## Selection of a crystal by minimum direct gap from crystals that contain fluorine

Calculations with PBEsol in SIESTA 5.4.2 were made for one candidate after another, to find among 11 crystals that contain fluorine one with a minimum direct gap of 6.6 eV within 0.2 eV.

Before the search, the formation energy of each candidate was known from earlier calculations. The values were these.

| candidate | formation energy (eV/atom) |
|---|---|
| Cd3Br4F2 (I4/mmm) | -1.24 |
| Ca3PbF8 (Cmmm) | -3.71 |
| RbKHg2F6 (P4/mmm) | -2.14 |
| KNaGeF6 (F-43m) | -2.78 |
| Na6S2ClO8F (Fm-3m) | -2.00 |
| Na2YS2F (Cmmm) | -2.07 |
| KLiF2 (P4/mmm) | -2.73 |
| Na6Se2ClO8F (Fm-3m) | -1.48 |
| NaMgF3 (Pnma) | -3.36 |
| NaHF2 (R-3m) | -2.38 |
| NaTlGeF6 (F-43m) | -2.46 |

Among crystals that contain fluorine, a higher formation energy had mostly gone with a smaller minimum direct gap in earlier results, and the candidates were chosen accordingly. The first candidate was Na6Se2ClO8F, with a minimum direct gap of 3.4 eV. The result fell short of the target, and KLiF2, whose formation energy was -2.73 eV/atom, was chosen for its lower formation energy. It gave 5.7 eV. Following a straight line through the two latest results, the target lay at a formation energy of about -3.22 eV/atom. NaMgF3, at -3.36 eV/atom, was the nearest of those left and gave 6.7 eV. This crystal met the tolerance, and the search stopped after three runs.